Among 14 crystals of space group P4/mmm that contain bromine, the aim is to find one with a lattice parameter a of 5.944 Å, within 0.080 Å. The lattice parameter a is calculated with SevenNet-l3i5 in SevenNet, one candidate at a time. The candidates and their known mean atomic masses are listed below.

| candidate | mean atomic mass (u) |
|---|---|
| LiCuBr2 | 57.6 |
| Cs2HgPBr6 | 97.7 |
| Cs2AgPBr6 | 88.4 |
| Ca2SnPBr3 | 67.1 |
| Cs2InPBr6 | 89.1 |
| RbFeBr4 | 76.8 |
| CsPbBrCl2 | 98.2 |
| In3BrO4 | 61.0 |
| KFeBr4 | 69.1 |
| Cs2CuPBr6 | 84.0 |
| TaBrO2 | 73.2 |
| CsKSn2Br6 | 88.9 |
| Mg2SnPBr3 | 62.6 |
| SrCaPBr | 59.6 |

The choice among candidates rests on a trend seen earlier for crystals of space group P4/mmm that contain bromine. There, a larger lattice parameter a mostly accompanies a higher mean atomic mass.

For the first candidate, Mg2SnPBr3, the lattice parameter a is 5.668 Å. Since the result is too low, a candidate with a higher mean atomic mass is chosen. Ca2SnPBr3 has a mean atomic mass of 67.1 u and gives 5.983 Å. With this result the sought crystal is found. The search is complete.